## How I found the pressure for a chosen mean nearest-neighbour distance in TiCu (P4/nmm)

Here the goal is a mean nearest-neighbour distance of 2.5590 Å for TiCu (P4/nmm), to within 0.0020 Å, by adjusting the pressure. I did the calculations with PBE in VASP. My runs are limited to 0, 2, 4, 6 and 8 GPa, with nothing in between.

First I tried 0 GPa. That gives 2.6061 Å. So far the value is too high. We know that pressure usually brings the atoms closer together, so the next setting I tried was 2 GPa. It gave 2.5932 Å. A straight line through the last two runs reaches the target at about 7.3 GPa. The nearest setting I can use is 8 GPa, which gives 2.5590 Å. This is close enough to 2.5590 Å, so no further runs were needed.

For reference, this is the full list of runs, in the order they were done.

| pressure (GPa) | mean nearest-neighbour distance (Å) |
|---|---|
| 0 | 2.6061 |
| 2 | 2.5932 |
| 8 | 2.5590 |